Question: which of 11 crystals that contain scandium has a Young's modulus of 51.8 GPa, within 9.0 GPa? The Young's modulus is calculated for one candidate at a time with PET-OMAD-S in UPET.

Mean nearest-neighbour distance of each candidate, from earlier calculations:

| candidate | mean nearest-neighbour distance (Å) |
|---|---|
| Sc4AlN5 (C2/m) | 2.170 |
| LaScP (I4/mmm) | 2.884 |
| La2Sc2SiPb (I4mm) | 3.002 |
| Y9Sc2InN12 (C2/m) | 2.356 |
| YSc2InN4 (Cm) | 2.270 |
| ScAlGa4N6 (P3m1) | 1.947 |
| ScAlGaIn3N6 (Cm) | 2.000 |
| Sc3AlGaIn3N8 (Cm) | 2.185 |
| Sc2GeSeS3 (Imm2) | 2.529 |
| ScAg2 (I4/mmm) | 2.876 |
| Sc2BiSbS4 (C2) | 2.569 |

The choice of candidate relies on earlier results for crystals that contain scandium, in which a larger mean nearest-neighbour distance mostly came with a lower Young's modulus. First run on Y9Sc2InN12: 282.9 GPa. The result is too high. The next candidate is LaScP, with a larger mean nearest-neighbour distance of 2.884 Å. It gives 102.6 GPa. Since the value is above the target, La2Sc2SiPb follows, with its larger mean nearest-neighbour distance of 3.002 Å. It gives 55.6 GPa. This crystal meets the target within tolerance, found after three runs. End of search.